Here we search 10 crystals of space group P2_1/c for one with a band gap of 0.426 eV, with a tolerance of 0.100 eV. Each step is a PBEsol calculation in GPAW 26.7.0 for a single candidate.

The following table collects the formation energy of each candidate from earlier calculations.

```
candidate  formation energy (eV/atom)
TaNO                          -2.0192
PbS2O5                        -1.2228
RbBS3                         -0.7691
CaLa2ZrO6                     -3.3747
GeSnSe4                       -0.1528
PdSeS                         -0.2918
NiSeS                         -0.3067
La2Se2O                       -2.5803
TiO2                          -3.0859
HgPtO2                        -0.4126
```

When we look at earlier results for crystals of space group P2_1/c, a higher formation energy tends to go with a smaller band gap. That gives us a sensible way to choose.

First up is PdSeS, for which we obtain 0.000 eV. We are below the target, so we go to RbBS3, whose formation energy of -0.7691 eV/atom is lower. This gives 2.214 eV. If the formation energy and the result were linked by a straight line, the target would sit at about -0.3836 eV/atom. We choose HgPtO2, whose formation energy of -0.4126 eV/atom is closest, and get 0.387 eV. This lies within the tolerance, so the search ends with this crystal.